### Candidate search for a specified ionisation energy among films with (0001) faces that contain phosphorus

Among 10 films with (0001) faces that contain phosphorus, a crystal with an ionisation energy of 2.02 eV, within 0.10 eV, was sought. Candidates were calculated one after another using PBE in VASP.

For each candidate, mean nearest-neighbour distance was available from earlier calculations and is shown here.

| candidate | crystal structure | film | mean nearest-neighbour distance (Å) |
|---|---|---|---|
| Li2AgP(0001) | P6_3/mmc | 3.8 Å | 2.487 |
| SrCdPbP2(0001) | – | 15 Å, Pb at the surface | 2.841 |
| GaP(0001) | R-3m | 6.4 Å | 2.277 |
| Na3P(0001) | P6_3/mmc | 4.4 Å | 2.891 |
| SrMgCdP2(0001) | – | 15 Å, Mg at the surface | 2.726 |
| SrZnCdP2(0001) | – | 15 Å, Zn at the surface | 2.711 |
| K3P(0001) | P6_3/mmc | 20.3 Å | 3.344 |
| Ge15P2N18(0001) | – | 8 Å, P at the surface | 1.840 |
| SrCd2P2(0001) | P-3m1 | 14.6 Å | 2.727 |
| B6P(0001) | R-3m | 7.9 Å | 1.730 |

Candidates were picked using a trend seen in earlier results for films with (0001) faces that contain phosphorus, where those with a larger mean nearest-neighbour distance mostly showed a lower ionisation energy.

Starting with Na3P(0001), the result was 2.59 eV. The result was above the target, so the next candidate had a larger mean nearest-neighbour distance. This was K3P(0001) (3.344 Å), which gave 2.11 eV. This crystal met the tolerance, and the search ended with it. In total, two runs were made.